## Tuning the volume per atom of PbS (rock salt) by share of Pb replaced by Cd

I searched for the share of Pb replaced by Cd that gave PbS (rock salt) a volume per atom of 21.01 Å³ within 0.30 Å³, calculating each setting with MACE-MPA-0 in MACE. Runs were possible at 0, 25, 50, 75 and 100 % and at no other settings.

My first run was at 50 %. It gave 24.06 Å³. The value was above the target, but a single run gave no direction, so I tried 25 % as well. That gave 25.79 Å³. A linear estimate from the previous two points gave about 94 %. I ran the nearest available setting, 100 %, which gave 20.87 Å³. That matched the target of 21.01 Å³ within the tolerance, so I stopped.